Biaxial strain in the (001) plane needed for a chosen band gap in SiO2 (rutile)

This entry tracks a search for the biaxial strain in the (001) plane that brings the band gap of SiO2 (rutile) to 5.06 eV, within 0.03 eV, using PBEsol calculations in Quantum ESPRESSO 7.5. Calculations are available only at the following settings: -2, -1, 0, +1 and +2 %.

Starting from +1 %, the first result is 5.21 eV.

Too high so far, and one point is not enough to choose a direction. The second run, at −1 %, gives 5.54 eV.

From the last two runs, a linear estimate places the target at about +1.9 %. At +2 %, the closest available setting, the result is 5.07 eV.

The search is finished: the result lies within the tolerance, reached in three runs.

For reference, here are the runs from this entry in the order in which they were done.

| strain (%) | band gap (eV) |
|---|---|
| 1 | 5.21 |
| −1 | 5.54 |
| 2 | 5.07 |